Target: an ionisation energy of 3.69 eV, within 0.20 eV. Candidates: 10 films with (110) faces. Each is calculated in turn with LAK in VASP. Before these calculations, all structures had been relaxed with PBEsol. From earlier calculations, the candidates have the following values of band gap.

| candidate | crystal structure | film | band gap (eV) |
|---|---|---|---|
| MgV2O6(110) | C2/m | 6.5 Å | 3.004 |
| Cd5Te2S3(110) | – | 10 Å, Te at the surface | 1.372 |
| BP(110) | zinc blende | 9.6 Å | 0.959 |
| KH(110) | rock salt | 11.9 Å | 3.063 |
| MgO(110) | rock salt | 4.5 Å | 1.756 |
| BeTe(110) | zinc blende | 11.9 Å | 2.218 |
| PbSnS2(110) | P4/mmm | 11.8 Å | 1.335 |
| BN(110) | zinc blende | 7.6 Å | 3.324 |
| TiC(110) | zinc blende | 14.9 Å | 0.473 |
| SiGeO4(110) | C222_1 | 15.0 Å | 5.007 |

In earlier data on films with (110) faces, candidates whose band gap is larger mostly also have an ionisation energy that is higher. The next pick relies on this.

The search starts with MgV2O6(110). The result is 7.89 eV. That is too high. So the next candidate has a smaller band gap: TiC(110), with 0.473 eV. It gives 3.76 eV. This crystal meets the target. Done.